This search looks for the pressure that gives NaBr (rock salt) a minimum direct gap of 4.685 eV ± 0.030 eV. The runs are made with PBE in Elk 10.4.9. The structures were relaxed with PBEsol before these calculations. Results can be obtained at 0, 2, 4 and 6 GPa only.

The search begins at 0 GPa, which gives 4.234 eV. The first run used a setting at one end of the range. Its value was too low. Only settings on one side remain. The next run uses 2 GPa. It gives 4.483 eV. The linear estimate from the last two runs is about 3.6 GPa. The next run uses the nearest available setting, 4 GPa, and gives 4.688 eV. This is within the tolerance of the target. The search ends with three runs in total.